Screening crystals of space group P3m1 for a target minimum direct gap

There are 8 crystals of space group P3m1. We need one with a minimum direct gap of 2.5 eV within 0.1 eV. Each candidate is run separately with r2SCAN in VASP. Structures were not relaxed in these runs. They had been relaxed earlier with PBEsol.

The mean atomic mass of each candidate is already known:

```
candidate	mean atomic mass (u)
CsKSnF6	44.97
HgPb2SeS2	126.35
ZnPb2SeS2	103.81
Si2Ge3Sn	65.46
MgPb2SeS2	96.97
CdPb2SeS2	111.65
Al3Ga2InN6	34.94
Mg3Te2S	60.03
```

Guide for the choice: among crystals of space group P3m1, a higher mean atomic mass has mostly come with a smaller minimum direct gap in earlier results.

1. The first run is on Si2Ge3Sn. It gives 0.2 eV.
2. Too low. Next is a crystal with a lower mean atomic mass: CsKSnF6, at 44.97 u. It gives 6.4 eV.
3. Linear estimate from the last two results: mean atomic mass near 57.86 u. Closest remaining candidate: Mg3Te2S, at 60.03 u. Result: 2.3 eV.

Summary after three runs: the wanted crystal should have a mean atomic mass from 44.97 u to 60.03 u. This estimate comes from the results and the search rule. No remaining candidate fits the interval. The best result was 2.3 eV, for Mg3Te2S.